The task is to determine the share of Ga replaced by Sc that brings the volume per atom of Ga2O3 (R-3) to 10.7 Å³ within 0.1 Å³. All runs use PBEsol in the unnamed plane-wave code. The accessible settings are limited to 0, 25, 50, 75 and 100 %.

The search starts at 50 %, which gives 11.4 Å³.

Since the result exceeds the target and a single point gives no direction, a probe at 0 % follows. It returns 10.2 Å³.

A straight line through the last two runs reaches the target at about 21 %. The nearest available setting is 25 %, which gives 10.7 Å³.

Result accepted: 10.7 Å³ at 25 %. This meets the target after three runs.

All runs described above are listed below in the order in which they were made.

```
share replaced (%)  volume per atom (Å³)
50                                  11.4
0                                   10.2
25                                  10.7
```